Among 10 crystals that contain silicon, the workflow searches for one with a density of 3.8 g/cm³ within 0.3 g/cm³. The density is obtained from PET-OMat-S calculations in UPET, one candidate at a time. For all candidates, the mean atomic mass is available before the search begins. The values are as follows.

```
candidate	structure	mean atomic mass (u)
SiGe4Sn5	Cm	91
Si6C	R3m	26
Hf3TaSiGe	Aem2	136
Co2AgPd2Si5	P4mm	58
Hf2Si	I4/mcm	128
TiRuSi4	R-3m	44
Si5Ge2C3	Cm	32
Si6SnPb	R3m	62
ZrSiO4	P2_1/c	31
Ti2Ta2Si3Ge	Pmm2	77
```

Among crystals that contain silicon, a higher mean atomic mass has mostly gone with a higher density in earlier results. This trend guides the choice of candidates.

Starting with Hf3TaSiGe, the calculated density is 12.3 g/cm³. The result is above the target. The search therefore moves to a crystal with a lower mean atomic mass, Si5Ge2C3 (32 u), which gives 3.8 g/cm³. The search is complete after two runs, because this crystal matches the target within the tolerance.